**Selecting a crystal by minimum direct gap from crystals that contain aluminium**

The goal is a minimum direct gap of 0.754 eV, with a tolerance of 0.100 eV. We go through 13 crystals that contain aluminium one at a time and calculate the minimum direct gap with PBE+D3(BJ) in VASP 6.6.1. A relaxation with r2SCAN precedes these calculations and supplies the crystal structures. The mean atomic mass of each candidate is already known and appears in the table below.

| candidate | mean atomic mass (u) |
|---|---|
| Al2AsP (P-4m2) | 40.0 |
| Al5AsP4 (Imm2) | 33.4 |
| AlIn2BN4 (Cm) | 40.4 |
| AlGaInAs3 (P3m1) | 72.7 |
| Al4GaP5 (Imm2) | 33.3 |
| AlInSbP (R3m) | 73.6 |
| Al4GaSb5 (R3m) | 78.6 |
| Al5SbAs3P (R3m) | 51.2 |
| AlGa2Sb2As (Imm2) | 80.8 |
| AlIn2BP4 (Cm) | 48.9 |
| Al3AsP2 (P3m1) | 36.3 |
| AlP (zinc blende) | 29.0 |
| LaLuAl2O6 (P-3m1) | 46.4 |

Among crystals that contain aluminium, a higher mean atomic mass mostly goes with a smaller minimum direct gap, according to earlier results. The search uses this to choose among the candidates.

For the first candidate, AlIn2BP4, the calculation yields a minimum direct gap of 0.266 eV. To bring the result up toward the target, we choose a lower mean atomic mass: AlIn2BN4 with 40.4 u, giving 0.738 eV. This crystal is the one the search looks for, so the search ends here.